### Finding a suitable mean nearest-neighbour distance among crystals of space group I-4m2

This search looked for a crystal among 12 crystals of space group I-4m2 with a mean nearest-neighbour distance of 1.9632 Å, within 0.0300 Å. The mean nearest-neighbour distance was computed one candidate at a time, with revPBE in GPAW.

Before the search began, the mean atomic mass of each candidate was known. It is given below.

```
candidate	mean atomic mass (u)
Al2BN3	17.8
HfPtRuSi2	106.2
Al2GaN3	27.6
GePb3C2	119.7
NaGaF4	28.1
Si3GeC2	30.2
HfTiO4	48.4
ZrHfSi2O8	37.8
Al2InN3	35.1
ZrZnAgC2	57.7
HfNiRuSi2	78.9
HfPdRuSi2	88.4
```

Among crystals of space group I-4m2, a higher mean atomic mass had mostly come with a larger mean nearest-neighbour distance in earlier results, so this trend was followed when picking candidates.

For the first candidate, HfPdRuSi2, the mean nearest-neighbour distance was 2.4888 Å.

The value was too high. The next candidate therefore had a lower mean atomic mass: Al2GaN3, with 27.6 u, which gave 1.9323 Å.

A linear estimate from the last two results placed the target at a mean atomic mass of about 31.0 u. The nearest candidate left was Si3GeC2 (30.2 u), which gave 2.0160 Å.

Since the result was above the target, I moved to a lower mean atomic mass and took NaGaF4 (28.1 u). This gave 1.9793 Å.

Since this was close enough to 1.9632 Å, this crystal was the one looked for and the search ended after four runs.